Among 13 crystals of space group P4/mmm that contain oxygen, I searched for the one whose bulk modulus is 94.83 GPa, with a tolerance of 3.00 GPa. I calculated the bulk modulus for each candidate in turn using SevenNet-l3i5 in SevenNet 0.13.0. From earlier calculations, I already knew the mean nearest-neighbour distance of each candidate. These values are listed here:

```
candidate   mean nearest-neighbour distance (Å)
BaTaNO2                                  2.2407
Ba2RuPbO6                                2.2242
Ca2TaAlO6                                2.0533
La2MgSiO6                                1.9997
BaSrNb2O6                                2.2225
Sr3Nb2SnO9                               2.2163
Sr2NbSbO6                                2.2277
Sr2NbAsO6                                2.1692
TiPbTeO2                                 2.3796
Mg2ZrHfO6                                2.2134
KGdRu2O6                                 2.1232
Ba2CeNbO6                                2.2706
Ca2TiNbO6                                2.1147
```

Earlier results for crystals of space group P4/mmm that contain oxygen show that those with a larger mean nearest-neighbour distance mostly have a lower bulk modulus. I used this to guide my choice. I started with BaSrNb2O6, which gave 168.07 GPa. Since the result was above the target, I moved to a larger mean nearest-neighbour distance and tried Ba2CeNbO6 (2.2706 Å), which gave 123.29 GPa. The value was too high. I therefore picked TiPbTeO2, with a larger mean nearest-neighbour distance of 2.3796 Å, and got 95.13 GPa. This crystal is the one I was looking for, so the search ended there.